The maximum zone-centre phonon frequency without LO shift of 15 crystals that contain molybdenum is calculated one candidate after another with PET-OMat-S in UPET 0.3.1, until one is within 20.00 cm⁻¹ of 194.03 cm⁻¹.

The table below lists the volume per atom of each candidate, taken from earlier calculations.

| candidate | volume per atom (Å³) |
|---|---|
| Nb3MoCN3 (Pmm2) | 10.93 |
| Al3Mo2 (I4/mmm) | 15.52 |
| CuMo (P4/nmm) | 14.07 |
| MoN (WC type) | 10.17 |
| Ga6Mo (Fm-3m) | 17.20 |
| TaW2Mo2 (C2/m) | 16.36 |
| Ru4Mo3 (R-3m) | 14.65 |
| Ta2Mo (P-3m1) | 17.37 |
| Al2Mo (P6/mmm) | 15.20 |
| Nb2Ru9Mo (P4/mmm) | 14.65 |
| TiTaIrMo (F-43m) | 15.89 |
| Ta2Nb3MoC6 (P3m1) | 11.20 |
| Ti2AlMo (P4/mmm) | 16.20 |
| Mo6Si2Ge (P-62m) | 14.99 |
| NiWMo (P3m1) | 14.58 |

The choice was guided by earlier results for crystals that contain molybdenum, in which a larger volume per atom mostly comes with a lower maximum zone-centre phonon frequency without LO shift.

Ta2Nb3MoC6 is calculated first. Its maximum zone-centre phonon frequency without LO shift is 649.89 cm⁻¹. The result is too high, so a crystal with a larger volume per atom is chosen next: Ga6Mo, with 17.20 Å³. It gives 242.44 cm⁻¹. The value exceeds the target. Next is Ta2Mo, whose volume per atom is larger, at 17.37 Å³. The result is 188.77 cm⁻¹. This is the crystal being searched for, and the search ends after three runs.